Among 12 crystals with the wurtzite structure, I wanted to find one with a maximum zone-centre phonon frequency without LO shift of 234.84 cm⁻¹, allowing 20.00 cm⁻¹. Rather than calculating all of them, I computed the maximum zone-centre phonon frequency without LO shift with r2SCAN in VASP for one candidate after another.

From earlier calculations, the bulk modulus of each candidate is already known. I list these values in the following table.

<table>
<tr><th>candidate</th><th>bulk modulus (GPa)</th></tr>
<tr><td>SiC</td><td>228.3</td></tr>
<tr><td>GeSn</td><td>55.3</td></tr>
<tr><td>AlP</td><td>90.8</td></tr>
<tr><td>CdTe</td><td>40.5</td></tr>
<tr><td>AlAs</td><td>76.3</td></tr>
<tr><td>AlN</td><td>212.1</td></tr>
<tr><td>GaN</td><td>196.9</td></tr>
<tr><td>CdO</td><td>100.6</td></tr>
<tr><td>MgO</td><td>124.2</td></tr>
<tr><td>AlSb</td><td>55.7</td></tr>
<tr><td>HgSe</td><td>49.7</td></tr>
<tr><td>GaSb</td><td>54.0</td></tr>
</table>

In earlier results for crystals with the wurtzite structure, the bulk modulus and the maximum zone-centre phonon frequency without LO shift have mostly risen together, a higher bulk modulus going with a higher maximum zone-centre phonon frequency without LO shift. I follow this trend in picking the next candidate.

1. I began with MgO, for which the maximum zone-centre phonon frequency without LO shift comes out as 546.43 cm⁻¹.
2. Since the value exceeds the target, the next candidate should have a lower bulk modulus. I chose CdTe (40.5 GPa) and obtained 142.64 cm⁻¹.
3. The straight line through the previous two points meets the target at a bulk modulus near 59.6 GPa. I chose AlSb, at 55.7 GPa, as the nearest remaining candidate and found 324.67 cm⁻¹.
4. A linear estimate from the last two results places the target near a bulk modulus of 48.2 GPa. The closest remaining candidate is HgSe (49.7 GPa), which gives 174.33 cm⁻¹.
5. This is too low, so I turned to a crystal with a higher bulk modulus: GeSn, whose bulk modulus is 55.3 GPa. It gives 238.47 cm⁻¹.

I stop here, since this crystal meets the target of 234.84 cm⁻¹.